Selecting one of the films with (010) faces that contain phosphorus by its electron affinity

The task is to find, among 13 films with (010) faces that contain phosphorus, one with an electron affinity of 3.68 eV ± 0.05 eV. Candidates are calculated one after another with HSE06@PBE in GPAW. Lattice and atomic positions were taken from an earlier relaxation carried out with r2SCAN. Earlier calculations give the band gap for every candidate, as the following table shows.

\begin{tabular}{lrrr}
\hline
candidate & crystal structure & film & band gap (eV) \\
\hline
Al3Ga2P5(010) & Cm & 7.7 Å & 2.130 \\
GaIn2AsP2(010) & Imm2 & 6.1 Å & 1.090 \\
Al4AsP3(010) & Cm & 3.9 Å & 3.023 \\
AlGa3P2N2(010) & Cm & 8.8 Å & 2.300 \\
Ga2InAsP2(010) & Cm & 8.0 Å & 1.901 \\
Ga4InP5(010) & Cm & 5.8 Å & 1.130 \\
Sr3P4(010) & Fdd2 & 4.3 Å & 2.031 \\
GaIn2P3(010) & Imm2 & 6.1 Å & 1.258 \\
AlGa3As2P2(010) & Cm & 7.9 Å & 1.837 \\
AlGa2InP4(010) & Cm & 7.8 Å & 2.448 \\
Al2GaAsP2(010) & Imm2 & 9.8 Å & 1.577 \\
Al2Ga2AsP3(010) & Cm & 5.9 Å & 1.157 \\
Al6SbAs3P2(010) & Cm & 18.2 Å & 1.975 \\
\hline
\end{tabular}

Earlier results for films with (010) faces that contain phosphorus show that those with a larger band gap mostly have a smaller electron affinity. This guides the choice of the next candidate. Al4AsP3(010) is calculated first, and its electron affinity is 3.42 eV. The value is too low, so the search turns to a smaller band gap: AlGa2InP4(010), at 2.448 eV, gives 3.50 eV. Assuming a linear relation through the last two results, the target corresponds to a band gap of about 1.154 eV. The remaining candidate closest to this is Al2Ga2AsP3(010), with a band gap of 1.157 eV, and it yields 4.76 eV. A linear estimate from the last two results places the target near a band gap of 2.264 eV. The closest remaining candidate is AlGa3P2N2(010), with 2.300 eV, which yields 3.65 eV. This value satisfies the tolerance, and the search among the crystals stops with this one.